### Finding a crystal with a target minimum direct gap among crystals of space group P-3m1

Our question is which of 15 crystals of space group P-3m1 has a minimum direct gap of 6.28 eV, allowing a tolerance of 0.20 eV. We calculate the minimum direct gap with PBE in Quantum ESPRESSO 7.5, one candidate after another. For each candidate the mean atomic mass is known in advance, as the following table shows.

```
candidate  mean atomic mass (u)
K2ZrWCl6                   56.6
Rb2TiF6                    37.0
Ca2PbF6                    44.6
Cs2ZrWCl6                  75.4
V2Ag4O7                    49.6
SrCd2P2                    74.9
RbAg3O2                    73.5
Rb2ZrWCl6                  65.9
Sr2H3I                     50.9
Na5LiF6                    19.7
ScBi3O6                    76.8
Mg2CdAs2                   62.2
La2YScO6                   50.8
Zr2HfO6                    50.8
LaScAl2O6                  33.4
```

For crystals of space group P-3m1, earlier results suggest that a higher mean atomic mass usually goes together with a smaller minimum direct gap. This gives us a useful hint about which candidate to try next.

1. A first calculation for Zr2HfO6 gives 3.71 eV.
2. Since the result is too low, the next candidate should have a lower mean atomic mass. Rb2TiF6, at 37.0 u, gives 5.00 eV.
3. From a linear estimate based on the last two results, the target lies at a mean atomic mass of about 23.3 u. Among those left, Na5LiF6 is nearest (19.7 u) and gives 6.19 eV.

With this result we have found the crystal we were after, and no further calculations are needed. In total, the search for 6.28 eV took three runs.